We want to find the biaxial strain in the (100) plane at which Ga8As3P5 (Pm) has a density of 4.435 g/cm³, within 0.007 g/cm³. The runs are done with PBE in VASP. Keep in mind that calculations are available only at 0, +0.5, +1 and +1.5 %, so the answer has to be one of these settings.

The first run, at +1 %, gives 4.383 g/cm³.

So far the result is too low. Recall that stretching a crystal usually lowers its density. Following that, we try +0.5 % next and obtain 4.416 g/cm³.

A straight line through the last two runs reaches the target at about +0.21 %. The nearest available setting is 0 %, which gives 4.449 g/cm³.

Neither 0 % nor +0.5 % gives a result within the tolerance, although the target of 4.435 g/cm³ lies between them and they are adjacent settings. The closest result is the one for 0 %, namely 4.449 g/cm³. A straight-line estimate between the two places the target at about +0.21 %.

The table below lists all runs described above, in the order in which they were made.

```
strain (%)  density (g/cm³)
1                     4.383
0.5                   4.416
0                     4.449
```